Here I looked for the strain along [001] under uniaxial stress that gives Mg3BN3 (P4/mmm) a minimum direct gap of 0.455 eV, allowing a deviation of 0.006 eV. All runs used PBEsol in Quantum ESPRESSO. Since the calculations can only be done at 0, +0.5, +1 and +1.5 %, the question really comes down to which of these settings gets closest.

The first run, at 0 %, gives 0.409 eV. Starting at an extreme setting has a useful consequence here: the value was too low, so every remaining candidate lies on the same side. The next run used +0.5 % and returned 0.454 eV. Since this is within the tolerance, the search is finished, with two runs in total.